Question: at which biaxial strain in the (100) plane does the electronic permittivity of Pb3O4 (Pbam) come to 6.887, within 0.006? I answer it with PBEsol calculations in the unnamed plane-wave code. I can only run the calculation at -1.5, -0.75, 0, +0.75 and +1.5 %.

I start at 0 %. It gives 6.874.

Too low, direction unknown. I try +1.5 % and get 6.842.

A linear estimate gives about -0.61 %. I take -0.75 %, the nearest setting, and get 6.905.

There is no setting to report. The target sits between the results for the adjacent settings -0.75 % and 0 %, and neither is close enough. Of the two, 0 % is closer (6.874). On a straight line between them, 6.887 corresponds to about -0.31 %.